A search was made among 9 crystals of three elements for a formation energy of -2.05 eV/atom, within 0.07 eV/atom, with each candidate calculated in turn using PBEsol in VASP. The following table records the mean nearest-neighbour distance of the candidates, taken from calculations made earlier.

```
candidate             mean nearest-neighbour distance (Å)
Na3AgF4 (Pm-3m)                                      2.37
TiMn2O4 (spinel)                                     1.94
TiAl4Ni (Amm2)                                       2.58
LiCdP (half-Heusler)                                 2.62
In2CuAg5 (Pm)                                        2.83
HfNbS4 (P-4m2)                                       2.49
Ce2InO2 (I4/mmm)                                     2.53
Pb2SeS (Pmmn)                                        2.97
Ta2NbC3 (Cmmm)                                       2.22
```

The choice of candidates was guided by earlier results for crystals of three elements, in which the formation energy was mostly higher where the mean nearest-neighbour distance was larger.

The first calculation, for TiAl4Ni, yielded -0.38 eV/atom.

As the value exceeded the target, the next candidate was TiMn2O4, whose mean nearest-neighbour distance was smaller at 1.94 Å. The result was -2.09 eV/atom.

This result identified the crystal that had been sought, after two runs.